Finding the biaxial strain in the (001) plane that gives Ru2PS2Br (P2_1) a chosen density

The task is to find the biaxial strain in the (001) plane that brings the density of Ru2PS2Br (P2_1) to 6.286 g/cm³, within 0.010 g/cm³. Each run is a PET-MAD-S 1.6 calculation in UPET. Runs are available only at 0, +0.75, +1.5 and +2.25 %.

First run: at 0 %, the result is 6.365 g/cm³.

At this point the value is too high. A known fact helps here: stretching a crystal usually lowers its density. It points the search toward +0.75 %. The value for +0.75 % is 6.291 g/cm³.

The result is close enough to 6.286 g/cm³. The search is complete after two runs.